**Which biaxial strain in the (11-20) plane gives ZrRuC (P-62m) the wanted in-plane stress**

The question is at which biaxial strain in the (11-20) plane the in-plane stress of ZrRuC (P-62m) reaches −5.08 GPa, within 1.00 GPa. I answered it with PBE calculations in VASP. We can only run the calculations at -2.4, -1.2, +1.2 and +2.4 %.

The first run, at −2.4 %, gives −11.00 GPa.

The value so far is too low. Since more stretching needs more tensile stress, the next run was −1.2 %, which gave −5.47 GPa. This lies within the tolerance of the target, which ends the search.